The strain along [0001] under uniaxial stress at which AlInO3 (P6_3/mmc) has a maximum zone-centre phonon frequency without LO shift of 752.28 cm⁻¹ (tolerance 2.00 cm⁻¹) is determined from a series of PBEsol calculations with VASP 6.6.1. Calculations are available only at -1, -0.5, 0, +0.5 and +1 %.

The first run, at 0 %, gives 760.23 cm⁻¹. Above target, direction unknown. A second run at +1 % gives 741.98 cm⁻¹. The straight line through the previous two results meets the target at roughly +0.44 %, so the next run is at +0.5 %, the closest setting available. It gives 751.05 cm⁻¹. This is within the tolerance of the target, and the search ends.